The question addressed here is at which isotropic strain the volume per atom of C (diamond) comes to 5.0 Å³ within 0.1 Å³. Calculations with LDA in the unnamed code provide the answer. Calculations are available only at the settings -3, 0, +0.5, +1 and +1.5 %.

At 0 %, the initial run gives 5.5 Å³.

The value obtained so far is too high. Since a stretched lattice has more volume per atom, the next run uses -3 %, which gives 5.0 Å³.

This value lies within the tolerance of the target, so the search stops here.